A target band gap among crystals of space group I-42d

Goal: a band gap of 1.3 eV (tolerance 0.1 eV) among 11 crystals of space group I-42d. Method: PBEsol in FLEUR MaX-R8.1, one candidate per run. I took the structures from an earlier relaxation at the PBE level. Known mean atomic mass of the candidates:

| candidate | mean atomic mass (u) |
|---|---|
| CuInS2 | 60.6 |
| MgCdTe2 | 98.0 |
| YCuS2 | 54.1 |
| GaAlN2 | 31.2 |
| AlCuS2 | 38.7 |
| AgInTe2 | 119.5 |
| CdSiAs2 | 72.6 |
| ZnSiAs2 | 60.8 |
| AgGaS2 | 60.4 |
| LiBS2 | 20.5 |
| InCuTe2 | 108.4 |

I guide the choice by a trend seen in earlier results for crystals of space group I-42d: those with a higher mean atomic mass mostly have a smaller band gap.

1. My first calculation was for AgInTe2. It gave 0.0 eV.
2. The result is below the target. Next came CdSiAs2, with a lower mean atomic mass of 72.6 u, which gave 0.3 eV.
3. Since the value falls short of the target, I took AlCuS2, whose mean atomic mass is lower at 38.7 u. The result was 1.5 eV.
4. A straight line through the last two results puts the target at a mean atomic mass of about 44.4 u. Of the remaining candidates, YCuS2 comes nearest (54.1 u), and it gave 1.3 eV.

This is the crystal the search was meant to find, and no further candidates need checking.